**Which of the crystals that contain oxygen meets a set density**

The target was a density of 5.27 g/cm³, within 0.20 g/cm³, among 14 crystals that contain oxygen. Calculations used r2SCAN+rVV10 in VASP 6.6.1, one candidate at a time.

For all candidates, the mean atomic mass was known beforehand:

```
candidate         structure  mean atomic mass (u)
TiBrO                  Pmmn                 47.92
GaInO3                 Pnma                 46.51
HfTi2GeO8              Pmm2                 39.57
CaSnO3                  R-3                 41.36
BaGaO2F              P4/mmm                 51.61
InAgO                P4/mmm                 79.56
ZnSn3O4                Amm2                 60.69
LaFeO3                 P4mm                 48.55
As2O3                 Fd-3m                 39.57
BaSrHf2O6            P4/mmm                 67.79
NaCNO                    Cm                 16.25
Ti2SiO2               I-4m2                 31.16
SrMnO3     cubic perovskite                 38.11
Cr2SeI2O               Pmm2                 75.46
```

Earlier data on crystals that contain oxygen linked a higher mean atomic mass with a higher density in most cases. This relation, limited to crystals that contain oxygen, directed the search.

1. The first calculation, for As2O3, returned 4.09 g/cm³.
2. Too low. A higher mean atomic mass was sought, and BaGaO2F, at 51.61 u, gave 6.71 g/cm³.
3. A straight line through the last two results put the target at a mean atomic mass of about 44.99 u. Of the remaining candidates, GaInO3 came nearest (46.51 u) and gave 7.36 g/cm³.
4. For GaInO3, the value went the wrong way despite the rule of thumb. The mean atomic mass alone did not decide the outcome, and the search went on. Since the value exceeded the target, CaSnO3 was chosen for its lower mean atomic mass of 41.36 u. Its result was 5.16 g/cm³.

With this result inside the tolerance, the crystal was identified and no further candidates were examined. The search used four runs.